In this part I wanted to find out at which strain along [100] under uniaxial stress the density of TiTa2NbC4 (C2/m) reaches 10.39 g/cm³, within 0.01 g/cm³. To answer this I ran calculations with PET-MAD-S 1.6 in UPET. My calculations are limited to the settings -1, 0, +1 and +2 %.

The first calculation was at +1 %, and the result was 10.44 g/cm³.

Because stretching a crystal usually lowers its density, and my value was too high, I tried +2 % next and obtained 10.39 g/cm³.

That is close enough to the target of 10.39 g/cm³, and the search ended after two runs.